The question is which of 14 point defects in crystals that contain hafnium has a change in volume per atom of 1.08 %, within 0.20 %. The change in volume per atom is calculated with PET-MAD-S 1.6+D3(BJ) in UPET, one candidate at a time. Values of the distance to the site's neighbours from earlier calculations are available for all candidates and are given in the table.

```
candidate   crystal structure                                                               defect  mean distance to neighbours (Å)
Zr2HfSe6                 C2/m                                           Ta-doped, cell of 36 atoms                             2.59
Zr2HfTiO8                Cmmm                                                               25% La                             2.31
HfSe2               CdI2 type                                                               25% In                             2.74
HfIN                     R-3m                                           Zr-doped, cell of 24 atoms                             2.18
Sr2HfSnO6                I4/m                                           Al-doped, cell of 40 atoms                             1.95
HfSeS                  P2_1/m                                           Te-doped, cell of 24 atoms                             2.86
HfNCl                    R-3m  O-doped, +1.6% biaxial strain in the (0001) plane, cell of 24 atoms                             2.18
Zr2HfSe4S2               P3m1                                           Bi-doped, cell of 36 atoms                             3.08
HfSnSeS3                 P3m1                                           Cl-doped, cell of 24 atoms                             2.66
ZrHfS4                   P2/m    As-doped, +2% biaxial strain in the (100) plane, cell of 24 atoms                             2.64
Hf2PtSnS8                P2/m                                                             6.25% As                             2.66
ZrHf3Se4S4               P3m1                                           Cl-doped, cell of 36 atoms                             2.71
Ba2HfPbO6               Fm-3m                                           Ta-doped, cell of 40 atoms                             2.02
HfS2                CdI2 type                      8.33% N, +3% biaxial strain in the (0001) plane                             2.07
```

For point defects in crystals that contain hafnium, earlier calculations indicate that the change in volume per atom is mostly larger where the distance to the site's neighbours is larger. The search made use of this.

The initial candidate, As-doped ZrHfS4, has a calculated change in volume per atom of -0.57 %.

Too low a value calls for a larger distance to the site's neighbours, so Te-doped HfSeS, with 2.86 Å, follows and gives 2.22 %.

A linear estimate from the two latest results places the target near a distance to the site's neighbours of 2.77 Å. The nearest remaining crystal is HfSe2 with 25% In (2.74 Å), which yields -0.02 %.

The search ended without a match. Taken together, the results and the rule that guided the search place the sought crystal at a distance to the site's neighbours between 2.74 Å and 2.86 Å, yet none of the remaining candidates falls within that interval. The closest value obtained was that of HfSe2 with 25% In, at -0.02 %.